# Mean nearest-neighbour distance of PbTiO3 (P4mm) as a function of biaxial strain in the (001) plane

At which biaxial strain in the (001) plane does PbTiO3 (P4mm) have a mean nearest-neighbour distance of 1.9888 Å, within 0.0020 Å? To be answered by PBEsol calculations in VASP. Runs are available only at -2, -1, 0, +1 and +2 %.

First run at +2 % gives 2.0193 Å.

The result is too high, and stretching a crystal usually moves its atoms apart. That points to +1 %, which was run next and gives 2.0095 Å.

A line through the last two results gives about -1.1 %. Nearest setting is -1 %, result 1.9877 Å.

The result is close enough to 1.9888 Å. Search ends.